**Crystals of space group R-3m screened by elastic constant C44**

Which of 13 crystals of space group R-3m has an elastic constant C44 of 16 GPa, within 1 GPa? We calculate the elastic constant C44 with PBE+D3(BJ) in VASP, one candidate at a time. The table below lists the formation energy for every candidate, taken from earlier calculations.

```
candidate   formation energy (eV/atom)
As3P                            0.0265
In2Se3                         −0.4922
La2Se3                         −1.8906
GaS                            −0.7171
Bi2S3                          −0.4693
Bi2Se3                         −0.3991
CdI2                           −0.8605
CdPbI4                         −0.8871
Sc2Se3                         −1.6737
MgAl2Se2S2                     −1.1313
Y2Te2S                         −1.5864
Cd2I3Cl                        −0.9275
Sc2Te3                         −1.1793
```

We can lean on earlier results for crystals of space group R-3m. In those, crystals with a higher formation energy mostly had a higher elastic constant C44. The choice follows this trend.

First up is CdPbI4, with an elastic constant C44 of 6 GPa. The result is too low. We move to a higher formation energy and take In2Se3 (−0.4922 eV/atom). It gives 16 GPa. So the search ends here, after two runs. This is the crystal we wanted.